Which pressure gives Ti3SnPb2O9 (P4/mmm) a density of 7.682 g/cm³ within 0.010 g/cm³? Calculations with r2SCAN in VASP answer this. Only 0, 2, 4 and 6 GPa can be used as settings for the runs.

We start at 0 GPa and obtain 7.467 g/cm³. The current value is too low. It is known that pressure raises the density. Accordingly, 2 GPa comes next and yields 7.543 g/cm³. A straight line through the last two results puts the target near 5.7 GPa. We run the nearest available setting, 6 GPa, and get 7.689 g/cm³. With the result this close to 7.682 g/cm³, within the tolerance, no further runs are needed. The search took three runs.

All runs described above are listed below in the order they were made.

\begin{tabular}{lr}
\hline
pressure (GPa) & density (g/cm³) \\
\hline
0 & 7.467 \\
2 & 7.543 \\
6 & 7.689 \\
\hline
\end{tabular}